A crystal with a chosen lattice parameter a, picked from crystals with the cubic perovskite structure

Among 10 crystals with the cubic perovskite structure, which one has a lattice parameter a of 4.066 Å, within 0.100 Å? AM05 calculations in VASP are run for one candidate at a time. The table lists the mean atomic mass of all candidates, known beforehand.

```
candidate  mean atomic mass (u)
CsPbI3                      144
LaVO3                        48
LaScO3                       46
HfPbO3                       87
PbTiO3                       61
AlInO3                       38
CsSnI3                      126
LaCoO3                       49
CsGeI3                      117
BaZrO3                       55
```

The choice follows a trend seen in earlier results for crystals with the cubic perovskite structure. There, a higher mean atomic mass mostly means a larger lattice parameter a. LaCoO3 is calculated first. It gives 3.779 Å. Too low. Next is a crystal with a higher mean atomic mass, PbTiO3 at 61 u. Result: 3.918 Å. Too low, so the search moves to a higher mean atomic mass. HfPbO3 has 87 u and gives 4.103 Å. This crystal meets the target. Done.